# Matching a target lattice parameter a within a set of crystals of space group I-4m2 that contain selenium

The question is which of 13 crystals of space group I-4m2 that contain selenium has a lattice parameter a of 4.4206 Å, within 0.0300 Å. The lattice parameter a is calculated for one candidate at a time with PET-OMAD-S+D3(BJ) in UPET. The table below lists the mean atomic mass of each candidate, which is known in advance.

```
candidate  mean atomic mass (u)
Hg5Te3Se2                154.37
Zn5Te3Se2                 86.76
RbZn2AsSe                 74.02
SnBiSbSe4                109.33
MgZn2SeS2                 49.69
RbMg2AsSe                 57.59
Hg3Te2Se                 155.99
Mg5Te3Se2                 66.23
Zn2CdSeS2                 64.38
Zn2BeSeS2                 47.14
ZnCd2Se3                  87.85
Zn7Se2S5                  55.42
Cd5Te3Se2                110.28
```

To choose the next candidate, it helps that for crystals of space group I-4m2 that contain selenium a higher mean atomic mass has mostly gone with a larger lattice parameter a in earlier results.

The first candidate is SnBiSbSe4, with a lattice parameter a of 5.7391 Å.

Since the result is too high, I moved to a crystal with a lower mean atomic mass, namely Zn2BeSeS2 (47.14 u), which gives 3.6759 Å.

Drawing a straight line through the last two points, the target corresponds to a mean atomic mass near 69.59 u. The nearest remaining crystal is Mg5Te3Se2 (66.23 u), which gives 4.3673 Å.

Since the result is too low, I moved to a crystal with a higher mean atomic mass, namely RbZn2AsSe (74.02 u), which gives 4.4234 Å.

This crystal matches the target within tolerance, which ends the search.